### Searching crystals with the zinc-blende structure for a wanted band gap

We search 11 crystals with the zinc-blende structure for a band gap of 2.344 eV, allowing 0.100 eV either way. One candidate at a time, the band gap is calculated with HSE06@PBE in GPAW 26.7.0. For the geometry, we relied on structures that had already been relaxed with r2SCAN.

The mean atomic mass of the candidates is already available and is listed here.

```
candidate  mean atomic mass (u)
AlAs                         51
HfC                          95
ZrC                          52
RuSi                         65
BN                           12
BeTe                         68
AlSb                         74
ZnTe                         96
AlP                          29
GaP                          50
AlN                          20
```

Earlier results show that, for crystals with the zinc-blende structure, the band gap is mostly smaller where the mean atomic mass is higher. This is the rule we use to pick candidates.

1. Our first calculation is for AlN, with a result of 4.618 eV.
2. The value lies above the target, so we turn to RuSi, whose mean atomic mass of 65 u is higher. It comes out at 0.401 eV.
3. A straight line through the last two results puts the target at a mean atomic mass of about 44 u. Of the candidates left, GaP comes nearest (50 u), and it gives 2.267 eV.

So this crystal is the one we were searching for, and we can stop here.